Among 12 crystals that contain silver, one with a bulk modulus of 44.76 GPa, within 2.00 GPa, is sought. Candidates are calculated one at a time with PET-MAD-S 1.6 in UPET.

From earlier calculations, the formation energy of every candidate is already known.

```
candidate    structure  formation energy (eV/atom)
ScInAg2S4       P222_1                     -0.9531
Zn2InAgSe4          Pm                     -0.6519
LiGaAg2        Heusler                     -0.1972
Cs2AgAsBr6      P4/mmm                     -1.2448
Ta3AgPtW3         Pmmm                      0.0546
Th2Ag           I4/mcm                     -0.1872
Cu2AgSn3          R-3c                      0.0730
AgInTe2            R3m                     -0.3202
AgPdSnSb          P3m1                     -0.2110
Li4AgBr2Cl3       Immm                     -1.6899
CuAg5Ge2            Pm                      0.1619
TiAg4S4          I-42m                     -0.5778
```

Within crystals that contain silver, formation energy and bulk modulus mostly rise together in earlier results, with a higher formation energy giving a higher bulk modulus. This guides which candidate comes next. The search starts with Th2Ag, which gives 72.00 GPa. That is too high, so a crystal with a lower formation energy comes next: TiAg4S4, with -0.5778 eV/atom. It gives 44.60 GPa. TiAg4S4 gives 44.60 GPa, close enough to 44.76 GPa, after two runs in all.